Which of the films that contain zinc reaches a given ionisation energy

We calculate the ionisation energy of 10 films that contain zinc one by one with PBE in GPAW until one reaches 5.25 eV within 0.20 eV.

For each candidate, the band gap is already known from earlier calculations:

| candidate | crystal structure | film | band gap (eV) |
|---|---|---|---|
| ZnF2(110) | rutile | 6.8 Å | 3.37 |
| ZnSO4(100) | I-4 | 10.0 Å | 4.29 |
| Mg3Zn2Sn3O8(100) | – | 8 Å, Sn at the surface | 1.19 |
| Mg2ZnO3(001) | – | 9 Å, Mg at the surface | 1.34 |
| ZnCd2S3(100) | I-4m2 | 6.1 Å | 1.79 |
| Zn3Se2S(110) | – | 12 Å, S at the surface | 1.60 |
| YZnAsO(100) | P4/nmm | 7.9 Å | 0.95 |
| Zn4CdTe4S(100) | Imm2 | 4.3 Å | 2.51 |
| Zn2CdSe3(11-20) | P3m1 | 6.2 Å | 1.69 |
| ZnHgS2(11-20) | R3m | 4.0 Å | 1.86 |

The choice follows a trend from earlier results for films that contain zinc: where the band gap is larger, the ionisation energy is mostly higher as well.

The search starts at YZnAsO(100), whose ionisation energy is 3.63 eV. This is too low, so we turn to a crystal with a larger band gap: ZnHgS2(11-20), with 1.86 eV, which gives 5.95 eV. Drawing a straight line through the two latest results, we expect the target at a band gap of about 1.59 eV. We take Zn3Se2S(110), at 1.60 eV the closest left, and obtain 5.74 eV. A straight line through the last two results puts the target at a band gap of about 0.99 eV. Of the remaining candidates, Mg3Zn2Sn3O8(100) comes closest, with 1.19 eV, and gives 4.26 eV. A linear estimate from the last two results places the target near a band gap of 1.46 eV. The nearest remaining candidate is Mg2ZnO3(001) (1.34 eV), which yields 4.38 eV. None of the untried candidates has a band gap between 1.34 eV and 1.60 eV, the range in which the results so far and the search rule place the wanted crystal. The search therefore ends after five runs without finding it. The closest value belongs to Zn3Se2S(110), at 5.74 eV.